The question considered here is which strain along [0001] under uniaxial stress gives Ga3InN4 (P3m1) a density of 6.48 g/cm³, to within 0.01 g/cm³. It is answered with PBEsol calculations carried out in VASP. The set of settings at which calculations were possible is limited to -3, -2, -1 and 0 %.

Calculated at 0 %, the value is 6.39 g/cm³. The value obtained so far is too low. Since stretching a crystal usually lowers its density, the next run uses -1 %, which gives 6.42 g/cm³.

A linear estimate from the last two runs places the target near -3.0 %. The closest setting that can be used is -3 %, and there the value is 6.48 g/cm³. Since this agrees with the target of 6.48 g/cm³ to within the tolerance, the search concludes after three runs.

The following table gathers the runs described in this section, listed in the order in which they were performed.

| strain (%) | density (g/cm³) |
|---|---|
| 0 | 6.39 |
| -1 | 6.42 |
| -3 | 6.48 |